**Target volume per atom of CrWB8 (C2/m): scan over biaxial strain in the (010) plane**

This search looked for the biaxial strain in the (010) plane at which CrWB8 (C2/m) had a volume per atom of 8.106 Å³, within 0.020 Å³. All runs used PBEsol in VASP. The available settings were 0, +0.8, +1.6 and +2.4 %, and no runs were made at other values.

At 0 %, the first calculation gave 7.911 Å³.
So far the value had been too low. It is established that stretching a crystal usually gives it more volume, so +0.8 % was chosen for the next run, and it gave 8.010 Å³.
From the last two runs, a linear estimate placed the target near +1.58 %. We used the closest available setting, +1.6 %, and obtained 8.111 Å³.
This met the requirement, and no further runs were made.